### Finding the pressure at which TiNbAlRu (F-43m) has the desired volume per atom

Calculations with PBE, run in Quantum ESPRESSO 7.5, are used to find the pressure that gives TiNbAlRu (F-43m) a volume per atom of 15.471 Å³ within 0.040 Å³. Only the settings 0, 2.5, 5, 7.5 and 10 GPa are available for runs.

A first run is made at 7.5 GPa. It gives 15.250 Å³. The value obtained is too low. Physically, pressure lowers the volume per atom. The search accordingly proceeds to 2.5 GPa, with a result of 15.665 Å³.

The last two runs, joined by a straight line, point to about 4.8 GPa. At 5 GPa, the nearest setting available, the result is 15.451 Å³. This is within the tolerance, and the search ends here.